## Searching among crystals that contain strontium for a crystal with a chosen density of states near the Fermi level

The aim is to find which of 10 crystals that contain strontium has a density of states near the Fermi level of 1.1 states/eV per atom, within 0.1 states/eV per atom, calculating one candidate at a time with r2SCAN in VASP. From earlier calculations, volume per atom is already known for each candidate:

| candidate | structure | volume per atom (Å³) |
|---|---|---|
| SrGeCO | P3m1 | 19.2 |
| Sr3Sc3In2C2 | P-4m2 | 24.7 |
| Sr2LaZrO6 | Fm-3m | 16.5 |
| Sr2CuWO6 | Fm-3m | 12.5 |
| SrMg2Pb | P4/mmm | 30.4 |
| SrNb2PbO6 | P4/mmm | 13.3 |
| Rb3Sr | Cu3Au type | 82.6 |
| Sr2Ti2Sb2OF2 | I4/mmm | 19.7 |
| SrPd2BiAs | I4mm | 23.0 |
| Sr2NbSnO6 | I4/m | 13.7 |

Among crystals that contain strontium, a larger volume per atom has mostly gone with a higher density of states near the Fermi level in earlier results, and the choice here follows this.

Starting with Sr2CuWO6, the calculation gives 0.2 states/eV per atom.

Too low. Next is Rb3Sr, whose volume per atom of 82.6 Å³ is larger, with a result of 1.0 states/eV per atom.

Here the result is within the tolerance around the target 1.1 states/eV per atom, so this is the crystal sought.